## Which of the crystals of space group Fm-3m has the required Debye temperature

Which of 10 crystals of space group Fm-3m has a Debye temperature of 371 K, within 9 K? To answer this, we calculate the Debye temperature of one candidate after another with MACE-MPA-0 in MACE 0.3.16.

We begin from the values of volume per atom found in earlier calculations, which are given for each candidate in the table.

<table>
<tr><th>candidate</th><th>volume per atom (Å³)</th></tr>
<tr><td>Co21Ni2B6</td><td>9.79</td></tr>
<tr><td>Ca6SiCO2</td><td>20.47</td></tr>
<tr><td>ZrNiF6</td><td>16.57</td></tr>
<tr><td>WSeO6</td><td>12.86</td></tr>
<tr><td>Sr2ZnTeO6</td><td>13.16</td></tr>
<tr><td>Rb2SnBr6</td><td>37.44</td></tr>
<tr><td>KLaSn2O6</td><td>13.71</td></tr>
<tr><td>CaLaAl2O6</td><td>10.91</td></tr>
<tr><td>Fe3W</td><td>12.42</td></tr>
<tr><td>Mg7V</td><td>21.68</td></tr>
</table>

Among crystals of space group Fm-3m, a larger volume per atom has mostly gone together with a lower Debye temperature in earlier results. We use this tendency to choose among the candidates. The first candidate is KLaSn2O6. Its Debye temperature comes out as 515 K. This is too high, so a crystal with a larger volume per atom is taken next: Mg7V, with a volume per atom of 21.68 Å³. It gives 365 K. The result matches the target of 371 K within the tolerance, so this is the crystal we were looking for.